At which biaxial strain in the (001) plane does the density of NiF2 (rutile) reach 4.62 g/cm³, within 0.01 g/cm³? We answer this with calculations using MACE-MPA-0 in MACE. Runs are available at -1.6, -0.8, 0, +0.8 and +1.6 % and at no other settings.

A first calculation at −0.8 % yields 4.77 g/cm³.

A value that is too high can be corrected with some basic physics: stretching a crystal usually lowers its density. So we move to +0.8 %. This gives 4.67 g/cm³.

A straight line through the last two runs reaches the target at about +1.60 %. The nearest available setting is +1.6 %, which gives 4.62 g/cm³.

That result is close enough to 4.62 g/cm³, and we can stop.